Searching among crystals of three elements for a crystal with a chosen mean nearest-neighbour distance

The aim is to find which of 9 crystals of three elements has a mean nearest-neighbour distance of 1.694 Å, within 0.030 Å, calculating one candidate at a time with PBE+D3(BJ) in GPAW. Below, each candidate is listed with its known mean atomic mass.

| candidate | structure | mean atomic mass (u) |
|---|---|---|
| Nb2Te3Se | P3m1 | 107.93 |
| CuSbSe2 | P4mm | 85.81 |
| In2PN | P3m1 | 68.66 |
| VGaTe4 | P-6m2 | 105.18 |
| LaVSe4 | P-6m2 | 84.29 |
| YAlO3 | P3m1 | 32.78 |
| InB3N4 | P-6m2 | 25.41 |
| TaPt3Se8 | P2/m | 116.50 |
| NbGaS4 | P2/m | 48.48 |

Earlier results for crystals of three elements show that those with a higher mean atomic mass mostly have a larger mean nearest-neighbour distance. This guides the choice among the candidates. The search begins with NbGaS4, which gives 2.419 Å. Too high. Next is InB3N4, whose mean atomic mass of 25.41 u is lower, with a result of 1.701 Å. The search is complete after two runs, since this crystal meets the target.